# Finding the pressure that gives Ge2Sn4Te3Se3 (P2/m) a chosen lattice parameter a

We want the lattice parameter a of Ge2Sn4Te3Se3 (P2/m) to equal 7.2341 Å, within 0.0200 Å. The setting we vary is the pressure. Each run is a PET-OMat-S calculation in UPET 0.3.1. Keep in mind that only a few settings are available. They are 0, 1, 2 and 4 GPa.

Let us start with 0 GPa. The result is 7.4138 Å. The current value is too high. Here the physics helps, since pressure usually shortens the lattice parameters. The next setting is therefore 1 GPa. It gives 7.3504 Å. Let us use a straight line through the last two results. It suggests about 2.8 GPa. The closest setting we can run is 2 GPa. The result there is 7.2937 Å. The last two runs define a straight line. That line hits the target near 3.1 GPa. We run at 4 GPa, the nearest setting, and obtain 7.1923 Å. Look at 2 GPa and 4 GPa. No other setting lies between them. The target of 7.2341 Å falls between their results. But both results miss the tolerance. So the search ends with 4 GPa as the closest, at 7.1923 Å. Drawing a straight line between the two results gives about 3.2 GPa.